The search covers 10 crystals of space group P4/mmm. The goal is a formation energy within 0.100 eV/atom of -2.297 eV/atom, computed with PBEsol in VASP 6.6.1 for one candidate after another. From earlier calculations, the candidates have the following mean nearest-neighbour distances:

```
candidate	mean nearest-neighbour distance (Å)
CsLaNb2O7	2.105
BaZr2SnO6	2.246
CaSc2ZrO6	2.121
TiNb4Ru5	2.692
BaMn2SnO6	2.060
ZrNb2Pb3O9	2.192
NaP	2.785
Ba2CeCrS6	2.602
ZrMoC2	2.230
TlSbTe2	3.277
```

Among crystals of space group P4/mmm, a larger mean nearest-neighbour distance has mostly gone with a higher formation energy in earlier results, and the search uses this.

1. We begin with TlSbTe2. Its formation energy comes out as 0.055 eV/atom.
2. The value is too high. Moving to a smaller mean nearest-neighbour distance, we take Ba2CeCrS6, whose mean nearest-neighbour distance is 2.602 Å, and obtain -1.407 eV/atom.
3. By a linear estimate, the target corresponds to a mean nearest-neighbour distance of about 2.191 Å. The next candidate is ZrNb2Pb3O9, nearest at 2.192 Å, which gives -2.238 eV/atom.

That matches the target of -2.297 eV/atom, and the search among the crystals stops here.